The question here is which of 11 crystals that contain tin has a Fermi velocity of 8.596 ×10⁵ m/s, to within 0.300 ×10⁵ m/s. I calculated the Fermi velocity of the candidates one after another with r2SCAN, using the unnamed code. Table 1 lists the mean nearest-neighbour distance of each candidate, taken from earlier calculations.

| candidate | structure | mean nearest-neighbour distance (Å) |
|---|---|---|
| AgAuSn | R3m | 2.845 |
| LiInSn | half-Heusler | 2.811 |
| SnPb | R-3m | 3.440 |
| InAu2Sn | P3m1 | 2.772 |
| CoCuAgSn | Pmmm | 2.644 |
| AgAu2Sn | P-6m2 | 2.796 |
| SnPb | CsCl type | 3.362 |
| Ni2PdSn | Heusler | 2.614 |
| InCuSn | Amm2 | 2.837 |
| AuSn2 | fluorite | 2.911 |
| InSn | C2/m | 3.309 |

For crystals that contain tin, previous results indicate that the Fermi velocity is mostly higher when the mean nearest-neighbour distance is larger. This guided my selection.

I began with LiInSn and found a Fermi velocity of 11.420 ×10⁵ m/s.

With the result too high, I selected Ni2PdSn, which has a smaller mean nearest-neighbour distance of 2.614 Å. It yielded 6.176 ×10⁵ m/s.

Drawing a straight line through the two most recent points, I expect the target at a mean nearest-neighbour distance of roughly 2.705 Å. I therefore calculated CoCuAgSn, whose mean nearest-neighbour distance of 2.644 Å is the closest left, and obtained 3.828 ×10⁵ m/s.

For CoCuAgSn the value moved away from the target rather than toward it. The mean nearest-neighbour distance therefore does not account for everything, but I kept using it as a guide. With the result too low, I selected AgAu2Sn, which has a larger mean nearest-neighbour distance of 2.796 Å. It yielded 8.486 ×10⁵ m/s.

This matches the target of 8.596 ×10⁵ m/s within the tolerance, so the search ended here after four runs.